**Screening crystals that contain carbon for a target minimum direct gap**

The question is which of 14 crystals that contain carbon has a minimum direct gap of 2.4 eV, within 0.2 eV. The minimum direct gap is calculated for one candidate at a time with r2SCAN in the unnamed code. Structures used here come from an earlier relaxation with PBEsol. The following table gives the mean atomic mass of each candidate, which is already known.

| candidate | structure | mean atomic mass (u) |
|---|---|---|
| HfSiC2 | P6_3mc | 57.6 |
| Sn3CO8 | C2 | 41.3 |
| Si3CO8 | R3m | 18.7 |
| BC2N | P222_1 | 12.2 |
| Ti2Si3C5 | P3m1 | 24.0 |
| AlCuC2O6 | R-3 | 21.1 |
| Ge3CO8 | C2 | 29.8 |
| VGaC2 | Cm | 36.2 |
| Si3CO8 | C2 | 18.7 |
| SiC | P3m1 | 20.0 |
| ZrSiC2 | P6_3mc | 35.8 |
| SiC | zinc blende | 20.0 |
| TiSiC2 | P6_3mc | 25.0 |
| Si2SnC3 | Imm2 | 35.2 |

Among crystals that contain carbon, a higher mean atomic mass has mostly gone with a smaller minimum direct gap in earlier results. The choice of candidates follows this trend.

The first candidate is Si3CO8 (C2), with a minimum direct gap of 6.6 eV. Since the result is above the target, the next candidate has a higher mean atomic mass. The choice is Sn3CO8 (41.3 u), which gives 2.4 eV. Here the search stops, since this crystal meets the target within the tolerance.